**The volume per atom of Sn2SeS3 (P3m1) as a function of biaxial strain in the (0001) plane, and where it meets the target**

The aim here is a volume per atom of 23.124 Å³ for Sn2SeS3 (P3m1), accurate to 0.030 Å³, and the setting to vary is the biaxial strain in the (0001) plane. All runs use PBE+D3(BJ) in GPAW. We should keep in mind that runs can only be made at the following settings: -1, -0.5, 0, +0.5 and +1 %.

A first run at 0 % yields 23.286 Å³. The value so far is too high. Since stretching a crystal usually gives it more volume, the next setting should lie on the side this indicates, and so we take -0.5 %, which gives 23.143 Å³. The result is close enough to the target of 23.124 Å³, and no further runs are needed.